# Search over biaxial strain in the (001) plane for a set volume per atom of In3As2P (Pmm2)

The volume per atom of In3As2P (Pmm2) should come to 28.96 Å³ (tolerance 0.04 Å³). The biaxial strain in the (001) plane is varied, and each setting is calculated with MACE-MPA-0 in MACE. Runs can be done only at -2, -1, 0, +1 and +2 %.

Starting at 0 %, the calculation gives 28.59 Å³. Current value too low. As stretching a crystal usually gives it more volume, +2 % is the setting to try now. It gives 28.97 Å³. Close enough to 28.96 Å³. Stopped after two runs.